Matching a chosen band gap within a set of crystals of three elements

Which of these 10 crystals of three elements reaches a band gap of 2.10 eV, to within 0.09 eV? To find out, we run TPSS calculations in VASP 6.6.1, one crystal after another. We started from structures that had been relaxed with PBEsol.

The following table gives the mean atomic mass of each candidate, known before the search starts.

| candidate | structure | mean atomic mass (u) |
|---|---|---|
| Si2Ge3Sn | Imm2 | 65.5 |
| Co3NiSn2 | Amm2 | 78.8 |
| Ti3GeO8 | C2 | 28.7 |
| Mg2Zn3O5 | I-4m2 | 32.5 |
| HfTaC2 | P4/mmm | 95.9 |
| TiVGe2 | Pmm2 | 61.0 |
| ZrHf3N2 | Amm2 | 109.1 |
| AlInO3 | Cm | 38.0 |
| ScGaN2 | P3m1 | 35.7 |
| LaPt2Si | R-3m | 139.3 |

In earlier results for crystals of three elements, the band gap was mostly smaller where the mean atomic mass was higher. We use that to pick the next candidate.

The first candidate is Ti3GeO8, and its band gap comes out at 3.65 eV. That is too high, so we move to a crystal with a higher mean atomic mass: Si2Ge3Sn, at 65.5 u. It gives 0.27 eV. A straight line through the last two results puts the target at a mean atomic mass of about 45.6 u. Of the candidates left, AlInO3 comes nearest with 38.0 u, and it gives 2.14 eV. That matches 2.10 eV within the tolerance, so this crystal is the one, found after three runs.